We search for the biaxial strain in the (0001) plane that brings the volume per atom of ReMo3S8 (P-6m2) to 17.802 Å³ within 0.030 Å³, using PBE+D3(BJ) in VASP 6.6.1. The available runs cover 0, +0.8, +1.6 and +2.4 % and no settings in between.

The first run, at 0 %, gives 17.141 Å³. The current result is too low, and stretching a crystal usually gives it more volume. The search therefore tries +0.8 % next and obtains 17.352 Å³. A straight line through the last two runs reaches the target at about +2.51 %. The nearest available setting is +2.4 %, which gives 17.801 Å³. That result meets the tolerance, and the search ends after three runs.